The aim is to find the biaxial strain in the (001) plane at which Si5GeN8 (Pm) has a volume per atom of 10.74 Å³, to within 0.02 Å³. Runs are made with PET-OMat-S in UPET. The calculations are limited to -1.5, -0.75, 0, +0.75 and +1.5 %, and no other settings are possible.

Starting at 0 %, the value comes out as 10.95 Å³. The value so far is too high. Since stretching a crystal usually gives it more volume, the next setting should lie on the side that corrects this, so the next run uses -0.75 %. It gives 10.84 Å³. A linear estimate through the two latest runs points to about -1.43 %. Taking the nearest setting, -1.5 %, we obtain 10.73 Å³. With this, the target 10.74 Å³ is met within the tolerance. The search is complete.